Runs with PET-OMAD-S in UPET determine at which share of Ga replaced by Al the transverse speed of sound of Ga4Sb3P (Amm2) comes to 2.588 km/s, within 0.020 km/s. The available settings are limited to 0, 25, 50, 75 and 100 %.

The first run, at 100 %, gives 2.701 km/s. The result of the first run, made at an end of the range, is too high. Only settings on one side are left, and 50 % comes next, giving 2.490 km/s. A straight line through the last two runs reaches the target at about 73 %. The nearest available setting, 75 %, gives 2.578 km/s. That is close enough to the target, so the search stops here.